Our task is to find the biaxial strain in the (100) plane at which Ta5NbC3 (Cm) has a mean nearest-neighbour distance of 2.153 Å, within 0.002 Å. Calculations with PBEsol, run in the unnamed plane-wave code, will answer it. We can carry out runs at -3, -2, -1 and 0 % and at no other settings.

The first run, at 0 %, gives 2.176 Å.

So far the value is too high. Physics gives a clear hint here: stretching a crystal usually moves its atoms apart. Following that hint, we move to -2 % and obtain 2.154 Å.

That is close enough to the target of 2.153 Å, so we stop.